The pressure is sought at which the lattice parameter c of Zn4PbSe5 (I4/mmm) comes to 27.0256 Å (tolerance 0.0300 Å). Method: MACE-MPA-0 in MACE. The available settings are 0, 2, 4 and 6 GPa, and no others.

The run at 6 GPa comes out at 26.6467 Å. The current value is too low. As pressure usually shortens the lattice parameters, 4 GPa is the setting to try next. It gives 26.8227 Å.

The last two runs, joined by a straight line, point to about 1.7 GPa. At 2 GPa, the closest available, the result is 27.0270 Å. This lies within the tolerance. Done after three runs.